# Finding a target minimum direct gap among crystals of three elements

I am searching 11 crystals of three elements for a minimum direct gap of 2.048 eV, within 0.060 eV, calculating one candidate at a time with G0W0@HSE06 in VASP. Geometries: relaxed earlier with PBEsol, then kept fixed for these calculations.

I list the known mean atomic mass of every candidate here:

\begin{tabular}{lr}
\hline
candidate & mean atomic mass (u) \\
\hline
NbCu3S4 (P-43m) & 51.5 \\
ZnCd3Se4 (P-43m) & 89.8 \\
ZnCd3S4 (P-43m) & 66.4 \\
Zr2N2O (I4/mmm) & 45.3 \\
HgSnS2 (P3m1) & 95.9 \\
CsNa2As (Heusler) & 63.5 \\
CsNa2Sb (Heusler) & 75.2 \\
MgGeAs2 (I-42d) & 61.7 \\
Al2AsP (Pmn2\_1) & 40.0 \\
CsNa2P (Heusler) & 52.5 \\
CrSbO3 (R3c) & 44.4 \\
\hline
\end{tabular}

Among crystals of three elements, a higher mean atomic mass has mostly gone with a smaller minimum direct gap in earlier results, so I let that guide the choice. Candidate 1 is ZnCd3S4. Result: 2.718 eV. That is too high, so next is a crystal with a higher mean atomic mass: CsNa2Sb, at 75.2 u. It gives 2.008 eV. Close enough to 2.048 eV. This is the one.